The question is which of 14 films that contain zinc has a minimum direct gap of 3.85 eV, within 0.07 eV. We calculate the minimum direct gap for one candidate at a time, with PBE in GPAW 26.7.0.

The table below lists the mean nearest-neighbour distance of each candidate, known from earlier calculations.

| candidate | crystal structure | film | mean nearest-neighbour distance (Å) |
|---|---|---|---|
| ZnCd2SeS2(11-20) | P3m1 | 8.3 Å | 2.4376 |
| ZnCd2TeSe2(11-20) | P3m1 | 8.8 Å | 2.5668 |
| MgZnSeS(11-20) | P3m1 | 10.1 Å | 2.3801 |
| ZnTe(110) | zinc blende | 19.7 Å | 2.6452 |
| Zn3TeSe2(10-10) | – | 10 Å, Te at the surface | 2.4795 |
| ZnSnAsP(010) | Cc | 12.3 Å | 2.4466 |
| ZnSe2(110) | Pa-3 | 9.0 Å | 2.4489 |
| CaZn2As2(11-20) | P-3m1 | 8.4 Å | 2.5911 |
| ZnGeP2(110) | I-42d | 9.7 Å | 2.3345 |
| ZnS(11-20) | wurtzite | 5.8 Å | 2.2936 |
| ZnCd2S3(11-20) | P3m1 | 8.1 Å | 2.4055 |
| MgZn2O3(010) | Imm2 | 14.7 Å | 1.9606 |
| ZnWO4(001) | P2/c | 5.0 Å | 1.8078 |
| ZnHgSe2(10-10) | P6_3mc | 3.7 Å | 2.4637 |

Among films that contain zinc, a larger mean nearest-neighbour distance mostly goes with a smaller minimum direct gap, as earlier results show. We use this to choose which candidate to calculate. For ZnCd2TeSe2(11-20), the first candidate, the minimum direct gap is 1.39 eV. That is too low, so a crystal with a smaller mean nearest-neighbour distance is next: MgZn2O3(010), with a mean nearest-neighbour distance of 1.9606 Å. It gives 1.61 eV. Too low. The next candidate should have a smaller mean nearest-neighbour distance, so we take ZnWO4(001), whose mean nearest-neighbour distance is 1.8078 Å. Result: 3.83 eV. The search is complete: this is the crystal we were after, found after three runs.